# Finding the biaxial strain in the (010) plane that gives ScInCu2O4 (C2/m) a target mean nearest-neighbour distance

Which biaxial strain in the (010) plane brings the mean nearest-neighbour distance of ScInCu2O4 (C2/m) to 1.9408 Å, within 0.0020 Å? Calculations with PBEsol+U in SIESTA can answer this. The available settings are limited to 0, +1, +2 and +3 %, so the answer has to be taken from among these.

At 0 %, the calculation gives 1.9168 Å. At this point the result is too low. It is known that stretching a crystal usually moves its atoms apart, so the search moves to +2 %. This gives 1.9402 Å. This meets the target within the tolerance. The search is complete after two runs.